We ask which of 8 crystals that contain yttrium has a linear thermal expansion coefficient at 300 K of 6.1 ×10⁻⁶/K, within 0.3 ×10⁻⁶/K, and calculate the linear thermal expansion coefficient at 300 K one candidate at a time with PBEsol in VASP. The table below lists the Debye temperature of every candidate from earlier calculations.

| candidate | structure | elastic Debye temperature (K) |
|---|---|---|
| Y3ZrB8 | P6/mmm | 829.3 |
| YCo2Si2 | I4/mmm | 552.9 |
| YPb3 | Cu3Au type | 122.2 |
| YRh3B | Pm-3m | 437.8 |
| Y3InAg2 | P-3m1 | 224.4 |
| YScN2 | R3m | 375.8 |
| YAlGe | I4_1md | 381.8 |
| YPdBi | half-Heusler | 244.2 |

The search draws on earlier results for crystals that contain yttrium, in which the linear thermal expansion coefficient at 300 K is mostly smaller where the Debye temperature is higher. The first candidate is Y3InAg2, and its linear thermal expansion coefficient at 300 K comes out as 13.9 ×10⁻⁶/K. Too high. The next candidate, YCo2Si2, has a higher Debye temperature (552.9 K) and yields 8.2 ×10⁻⁶/K. The result exceeds the target. We therefore pick Y3ZrB8, whose Debye temperature is higher at 829.3 K, and obtain 5.7 ×10⁻⁶/K. After three runs, the search ends without a match. The results so far and the search rule place the Debye temperature of the wanted crystal between 552.9 K and 829.3 K, yet none of the untried candidates falls in that range. The closest result belongs to Y3ZrB8, at 5.7 ×10⁻⁶/K.